## Matching a wanted mean nearest-neighbour distance within crystals of four elements

I searched 12 crystals of four elements for a mean nearest-neighbour distance of 1.939 Å, with a tolerance of 0.020 Å, calculating one candidate at a time with optB88-vdW in SIESTA 5.4.2.

For each candidate I already had the mean atomic mass, shown in this table.

<table>
<tr><th>candidate</th><th>structure</th><th>mean atomic mass (u)</th></tr>
<tr><td>ReWTe2S2</td><td>P3m1</td><td>115</td></tr>
<tr><td>Al2GaInN4</td><td>Pm</td><td>37</td></tr>
<tr><td>AlIn2AsP2</td><td>P3m1</td><td>66</td></tr>
<tr><td>KMg2AsS</td><td>I-4m2</td><td>39</td></tr>
<tr><td>ZrTiI2N2</td><td>Pmm2</td><td>70</td></tr>
<tr><td>GaInSbP</td><td>R3m</td><td>84</td></tr>
<tr><td>Sr2ZrHfO6</td><td>C2/m</td><td>54</td></tr>
<tr><td>Rb2Pt3Se2S2</td><td>Cmmm</td><td>109</td></tr>
<tr><td>Ca4BiPO</td><td>I4mm</td><td>59</td></tr>
<tr><td>AlGaIn4P6</td><td>P3m1</td><td>62</td></tr>
<tr><td>In4Te2SeS</td><td>P3m1</td><td>103</td></tr>
<tr><td>Ba2HfTiO6</td><td>P4/mmm</td><td>60</td></tr>
</table>

Earlier results for crystals of four elements suggest that the mean nearest-neighbour distance is mostly larger when the mean atomic mass is higher. That guided my choice.

I began with Rb2Pt3Se2S2. Its mean nearest-neighbour distance comes out at 2.685 Å. This is too high, so a crystal with a lower mean atomic mass is next: Al2GaInN4, with 37 u. It gives 1.944 Å. So this is the crystal I was looking for.